### Finding the biaxial strain in the plane normal to [001] that gives TiO2 (rutile) a chosen pressure

For TiO2 (rutile), we look for the biaxial strain in the plane normal to [001] that gives a pressure of −1.55 GPa, accepting a deviation of 0.30 GPa. The runs are done with the unnamed plane-wave code at the LDA level. The runs can only be carried out at the following settings: +0.6, +1.2, +1.8, +2.4 and +3 %.

The first run, at +1.2 %, gives −3.07 GPa.

Known from physics: stretching a crystal lowers the pressure in it. With the current value too low, the search moves to +0.6 % and obtains −1.57 GPa.

Since this value is within the tolerance, we stop here, after two runs.